Our task is to find the strain along [100] under uniaxial stress for which the volume per atom of Nb2AsP (Pc) comes to 16.22 Å³, allowing a deviation of 0.01 Å³. The calculations are done with PBEsol in VASP. Runs were not possible at arbitrary settings. We could use -1.5, -1, -0.5 and 0 % and no others.

At 0 %, the starting point, the calculation yields 16.35 Å³. The result so far is too high. Since stretching a crystal usually gives it more volume, the next setting should lie on the side that corrects this, so we ran −1 %, which gave 16.26 Å³. A linear estimate from the last two runs puts the target at roughly −1.44 %. The nearest setting available is −1.5 %, and the run there yields 16.22 Å³. This meets the target within the tolerance, and the search stops here. All together, three runs were made.